The aim of this part of the work was to locate the biaxial strain in the (111) plane for which the minimum direct gap of RbCl (CsCl type) equals 6.020 eV within a tolerance of 0.007 eV. The calculations were carried out with HSE06 in Quantum ESPRESSO. Structural relaxation had been carried out separately with PBE before the properties were computed. Since runs are possible only at 0, +1, +2 and +3 %, the answer is restricted to these values.

We began at 0 %, where the calculation yields 6.169 eV. With the first run at the edge of the range giving too high a value, the search could continue in one direction only, and the run at +1 % then gave 6.125 eV. A straight line through the last two results reaches the target at about +3.4 %. The nearest available setting is +3 %, which gives 6.023 eV. This value lies within the tolerance, so the search was complete after three runs.